**Finding the right strain along [100] under uniaxial stress for the volume per atom of BaCaZrHfO6 (Pm)**

In this part we want to find the strain along [100] under uniaxial stress at which the volume per atom of BaCaZrHfO6 (Pm) reaches 14.53 Å³, within 0.01 Å³. To answer this we ran calculations with SevenNet-0+D3(BJ) in SevenNet. Only the settings 0, +1, +2 and +3 % were possible for the runs.

The first run, at 0 %, gives 14.29 Å³. Since stretching a crystal usually gives it more volume and our value was too low, it made sense to try +1 % next. That run gave 14.37 Å³. Following a straight line through the two latest points, the target should be at roughly +3.0 %. At +3 %, the closest setting available, we get 14.53 Å³. This meets the target of 14.53 Å³ within the tolerance, which ends the search.

All of the runs described so far are summarised in the table below, in the order in which they were made.

| strain (%) | volume per atom (Å³) |
|---|---|
| 0 | 14.29 |
| 1 | 14.37 |
| 3 | 14.53 |